The target is a volume per atom of 16.06 Å³, with a tolerance of 1.00 Å³, among 12 crystals of two elements. Each candidate is calculated separately with PBE in VASP 6.6.1. Here is the mean atomic mass for all candidates, which was known beforehand.

| candidate | structure | mean atomic mass (u) |
|---|---|---|
| ZrB2 | P4/mmm | 37.6 |
| Si2F | Cmcm | 25.1 |
| In3P | R-3m | 93.9 |
| HgTe | P6_3/mmc | 164.1 |
| In2P | P3_121 | 86.9 |
| LiSe6 | P6/mmm | 68.7 |
| Rh2Ir | P-3m1 | 132.7 |
| RhH6 | F-43m | 15.6 |
| MgBe | CsCl type | 16.7 |
| Zr3H2 | P-3m1 | 55.1 |
| Zr3O2 | P-3m1 | 61.1 |
| AlO5 | R-3m | 17.8 |

Earlier results for crystals of two elements show that those with a higher mean atomic mass mostly have a larger volume per atom. That guides the choice of the next candidate.

Starting with ZrB2, the calculated volume per atom is 12.24 Å³.

That is too low, so the next pick has a higher mean atomic mass: Zr3H2, with 55.1 u. It gives 14.40 Å³.

The straight line through the two most recent results crosses the target at a mean atomic mass of about 68.5 u. LiSe6, at 68.7 u, is the closest candidate left and gives 32.34 Å³.

A linear estimate from the last two points places the target near a mean atomic mass of 56.4 u. The nearest candidate left is Zr3O2 (61.1 u), which gives 16.28 Å³.

This is close enough to 16.06 Å³, and the search ends here after four runs.